Which of 9 crystals of space group C2/m that contain nitrogen has a bulk modulus of 205.7 GPa, within 4.0 GPa? The bulk modulus is calculated for one candidate at a time, with SevenNet-0 in SevenNet. Below is the mean nearest-neighbour distance of each candidate, taken from earlier calculations.

```
candidate,mean nearest-neighbour distance (Å)
Sc6AlInN8,2.189
Sc5In2N7,2.255
HfTi2Nb3N6,2.137
Zr2Nb3N5,2.223
Zr3Ti2NbN6,2.186
Ti4CN3,2.124
Sc6InBiN8,2.237
Zr3HfN4,2.269
Y6ScInN8,2.398
```

For crystals of space group C2/m that contain nitrogen, earlier results help. When the mean nearest-neighbour distance is larger, the bulk modulus is mostly lower. The choice follows this trend.

For Zr2Nb3N5, the first candidate, the calculation gives 275.7 GPa. The value is above the target. Next is Y6ScInN8, with a larger mean nearest-neighbour distance of 2.398 Å. It gives 156.7 GPa. This falls short. A smaller mean nearest-neighbour distance should help, so Sc5In2N7 is tried. Its mean nearest-neighbour distance is 2.255 Å, its result 182.3 GPa. That is too low. So a crystal with a smaller mean nearest-neighbour distance comes next: Sc6InBiN8, whose mean nearest-neighbour distance is 2.237 Å. It gives 206.0 GPa. This is within the tolerance. It is the crystal we were looking for.